Searching crystals of space group F-43m for a target density

For 12 crystals of space group F-43m, PBEsol calculations in GPAW determine the density one crystal at a time until one matches 11.235 g/cm³ within 0.300 g/cm³.

We already know the mean atomic mass of every candidate, as the following table shows.

| candidate | mean atomic mass (u) |
|---|---|
| Ta4GaSe8 | 109.64 |
| TaReW2 | 183.71 |
| ZnSO4 | 26.91 |
| Li2TlAu | 103.81 |
| ZnSeO4 | 34.72 |
| MgZnAl4O8 | 23.26 |
| CsRbPtI6 | 130.54 |
| KLaHfNbO6 | 54.54 |
| CuAgRhRu | 93.85 |
| Cs2KGaCl6 | 58.73 |
| CeZrNi4 | 77.69 |
| ZnTeO4 | 42.83 |

The search draws on a trend from earlier results: crystals of space group F-43m with a higher mean atomic mass mostly have a higher density.

We start with MgZnAl4O8, whose density comes out as 4.038 g/cm³.

Too low, so we choose CuAgRhRu, whose mean atomic mass is higher at 93.85 u. Its result is 11.192 g/cm³.

This is the crystal the search looks for, so the search stops.